### Searching crystals that contain gallium for a target maximum atomic spin moment

Among 11 crystals that contain gallium, which one has a maximum atomic spin moment of 1.60 μB, to within 0.05 μB? Each candidate is calculated in turn with LDA, using GPAW 26.7.0. For each candidate the mean nearest-neighbour distance is known from earlier work, and the values are shown below.

```
candidate     structure  mean nearest-neighbour distance (Å)
GaCo3N            Pm-3m                               1.9848
GaFe          CsCl type                               2.4555
MnGa4             Im-3m                               2.3648
VGaPt2          Heusler                               2.6460
Ga4Fe2WMoGe4      I-42m                               2.4955
GaFeAg2Te4          I-4                               2.5406
MnGa2Co         Heusler                               2.4702
MnGaSn           P4/nmm                               2.5746
Mn6GaInC2         Fm-3m                               2.0441
VGaAg2Te4           I-4                               2.6029
CrGaCo2         Heusler                               2.4251
```

To guide the choice, we rely on earlier results for crystals that contain gallium: where the mean nearest-neighbour distance is larger, the maximum atomic spin moment is mostly larger as well.

First, MnGa2Co is calculated, giving a maximum atomic spin moment of 1.23 μB.

The result is below the target, so we move to a crystal with a larger mean nearest-neighbour distance. We choose VGaAg2Te4 (2.6029 Å), which gives 1.72 μB.

A linear estimate from the last two results suggests a mean nearest-neighbour distance of about 2.5704 Å. Among those left, MnGaSn is nearest, with 2.5746 Å. Its result is 1.61 μB.

The target of 1.60 μB is met within the tolerance, so this is the crystal we wanted.